Which of 15 crystals that contain sulfur has a refractive index at 193 nm of 1.88, within 0.03? We calculate the refractive index at 193 nm for one candidate at a time, using PBEsol in VASP 6.6.1.

For every candidate, the band gap is already known from earlier calculations. Here they are.

```
candidate            band gap (eV)
BeS (P4_2/mnm)                3.11
Mg4GaInAg2S8 (Amm2)           1.84
In4Cu4SeS7 (Imm2)             0.00
AlAg2BS4 (I-4)                2.02
LaSO (Cmce)                   1.37
Ag2HgSnSe2S2 (Fmm2)           0.00
Na3Al2AgB2S8 (C2)             2.46
Cu2ZnSnS4 (Ama2)              0.00
Ag2HgSnSe2S2 (Amm2)           0.00
TlCuS2 (P-4m2)                0.00
Sc2CuAgS4 (I-4)               1.30
Mg3ZnSe2S2 (Pm)               2.20
Zn3Cd2TeS4 (R3m)              0.00
NaHS (Pmc2_1)                 3.03
ZnCuS2 (P3m1)                 0.00
```

Earlier results for crystals that contain sulfur show that those with a larger band gap mostly have a higher refractive index at 193 nm. We use this to guide the choice.

We begin with AlAg2BS4. Its refractive index at 193 nm comes out as 2.37. The value is above the target. We therefore choose Sc2CuAgS4, which has a smaller band gap of 1.30 eV, and obtain 1.85. The result lies within the tolerance, so we have found the crystal we wanted after two runs.